**Finding the share of Pt replaced by Ir that gives CoPt (P4/mmm) a chosen lattice parameter c**

Here we search for one setting. What share of Pt replaced by Ir brings the lattice parameter c of CoPt (P4/mmm) to 3.712 Å? We accept any result within 0.002 Å. The runs use UPET 0.3.1 with PET-OMat-S. Keep in mind that we cannot pick any setting we like. Runs exist for 0, 6.25, 12.5 and 25 % and nothing else.

We start at 12.5 %. The result is 3.697 Å. That is too low. One run does not tell us which way to go. So we make a second run, at 0 %. It gives 3.716 Å. The target lies between the results at 0 % and 12.5 %. So we try 6.25 %, which lies between them. It gives 3.706 Å. The search ends without a match. Settings 0 % and 6.25 % are neighbours, and the target of 3.712 Å falls between their results. Neither result is close enough. The nearer one is 0 %, at 3.716 Å. Drawing a straight line between them, we would expect the target at about 2.5 %.